The task is to find, among 12 crystals of four elements, one with a formation energy of -2.038 eV/atom, within 0.100 eV/atom. Candidates are calculated one after another with r2SCAN in the unnamed code. The following table collects the mean nearest-neighbour distance of the candidates, as obtained in earlier calculations.

\begin{tabular}{lrr}
\hline
candidate & structure & mean nearest-neighbour distance (Å) \\
\hline
BaCdSeO & Pm & 2.42 \\
LiAuB2C2 & P-3m1 & 1.88 \\
Si4GeC3O16 & C2 & 1.47 \\
AlGaIn2Se6 & Cm & 2.53 \\
LiOsGe2O6 & Fm-3m & 2.04 \\
HfNb2CN2 & I4/mmm & 2.20 \\
NaMgAlS3 & C2/c & 2.34 \\
AlInTlAs3 & Cm & 2.53 \\
TiAlNiCu & F-43m & 2.56 \\
Y2HfSiO7 & Cm & 1.85 \\
SiGeSn2O8 & I-4m2 & 1.75 \\
KSrZr2O6 & P4/mmm & 2.25 \\
\hline
\end{tabular}

Earlier results for crystals of four elements show that those with a larger mean nearest-neighbour distance mostly have a higher formation energy, and we use this to guide the choice.

1. TiAlNiCu is the first candidate. Its result is -0.508 eV/atom.
2. The result lies above the target, so we pick LiOsGe2O6, whose mean nearest-neighbour distance of 2.04 Å is smaller. Its result is -0.887 eV/atom.
3. Since the result is above the target, the next candidate should have a smaller mean nearest-neighbour distance. We choose SiGeSn2O8 (1.75 Å), which gives -1.990 eV/atom.

The result is within the tolerance, so this is the crystal we were looking for.